This search looks for a crystal among 8 crystals of four elements whose net spin moment per atom comes to 1.005 μB, to within 0.030 μB. Each is calculated in turn with AM05 in SIESTA. All structures were relaxed with PBEsol before these calculations.

Density of states near the Fermi level of the candidates, from earlier calculations:

```
candidate   structure  DOS within 0.2 eV of the Fermi level (states/eV per atom)
ZnCo3Au3Pd       P4mm                                                       1.09
MnCo2Ni4Pt       Pmm2                                                       1.53
La2ZrCoO6      P4/mmm                                                       0.17
Sr2ZrRuO6        I4/m                                                       0.28
Sr2HgOsO6       Fm-3m                                                       0.44
Li2FeCoO4       I-4m2                                                       0.62
ZnCo3Ni3Pd       P4mm                                                       1.21
Sr2MnBiO6       Fm-3m                                                       0.14
```

The choice follows a trend seen before in crystals of four elements. A higher density of states near the Fermi level there mostly means a larger net spin moment per atom.

Sr2HgOsO6 is run first and gives 0.200 μB.

This lies below the target. A crystal with a higher density of states near the Fermi level is tried next: MnCo2Ni4Pt, at 1.53 states/eV per atom. The result is 1.005 μB.

Target met. This crystal ends the search after two runs.